## Which of the crystals that contain boron has the required volume per atom?

Which of 12 crystals that contain boron has a volume per atom of 14.82 Å³, to within 0.40 Å³? The volume per atom is calculated with MACE-MPA-0+D3(BJ) in MACE, one candidate at a time.

For every candidate the mean atomic mass is known beforehand, as listed here.

```
candidate   structure  mean atomic mass (u)
B4As3N          P-43m                  35.3
Al3BP2N2        P-4m2                  22.7
Ga3BP4            R3m                  43.0
Al2BSbAs2        Imm2                  56.1
B2SbAs          P-4m2                  54.6
B4P3N           P-43m                  18.8
Ba2MgB2O6        R-3m                  37.9
GaBAsN          P-6m2                  42.4
CsBSe3         P2_1/c                  76.1
BaScAlB2O7         R3                  28.6
AlGaB2N4        P-6m2                  21.8
AlBP2           P-4m2                  24.9
```

We are guided by earlier results for crystals that contain boron: within this group, a higher mean atomic mass mostly goes with a larger volume per atom.

For the first candidate, Ba2MgB2O6, we obtain a volume per atom of 12.70 Å³. The result is below the target. The next candidate should have a higher mean atomic mass, and Ga3BP4, at 43.0 u, gives 17.92 Å³. A straight line through the last two results puts the target at a mean atomic mass of about 40.0 u. Of the candidates left, GaBAsN (42.4 u) comes nearest, and it gives 15.07 Å³. That matches the target of 14.82 Å³, so this crystal is the one sought.